Which of 13 crystals of four elements has an effective electron mass of 0.27 mₑ, within 0.03 mₑ? To answer this, PBEsol calculations are run in SIESTA 5.4.2 on one candidate after another. The following table collects the band gap of every candidate, taken from earlier calculations.

```
candidate   structure  band gap (eV)
ZrGa2PbO6         R32           1.72
NaLaTi2O6      P4/mmm           1.91
CdHg2C3N6        C2/m           1.23
Al2InSbAs2       Imm2           0.49
HfPbSO2        P4/mmm           1.32
Ga2CdSiAs4      I-42m           0.32
Mg2GaAgS4      Pmn2_1           2.18
Ca2TiSnO6      P4/mmm           2.92
TaAlPb2O6       Fm-3m           2.62
LiZr2BiO6          R3           2.89
Mg6TeSe4S        P3m1           1.40
SiGe2SnO8        Cmm2           1.49
Zn4TeSeS2         R3m           0.31
```

For crystals of four elements, it is known from earlier results that the band gap and the effective electron mass mostly rise together: those with a larger band gap tend to have a larger effective electron mass. This served as a guide in choosing.

As a starting point, Mg6TeSe4S is calculated, giving an effective electron mass of 0.20 mₑ. As this is below the target, the next candidate is ZrGa2PbO6, whose band gap of 1.72 eV is larger. Its calculation yields 0.75 mₑ. By a linear estimate from the last two runs, the target lies at a band gap of about 1.44 eV. The calculation for the nearest remaining candidate, SiGe2SnO8 with 1.49 eV, gives 0.25 mₑ. The result agrees with the target of 0.27 mₑ within the tolerance, and the search among the crystals ends here.